We determine at what biaxial strain in the (100) plane the mean nearest-neighbour distance of ZrHf6TaN8 (Fmm2) comes to 2.262 Å within a tolerance of 0.001 Å. The calculations are carried out with MACE-MPA-0 in MACE 0.3.16. Runs are available at 0, +1, +2 and +3 % and at no other setting.

The first run, at 0 %, gives 2.247 Å. As the current result is too low and stretching a crystal usually moves its atoms apart, the search continues on the side this indicates, with +1 %. That run gives 2.256 Å. A straight line through the last two runs reaches the target at about +1.7 %. The nearest available setting is +2 %, and there the calculation gives 2.261 Å. The target of 2.262 Å is thus met within the tolerance, which concludes the search.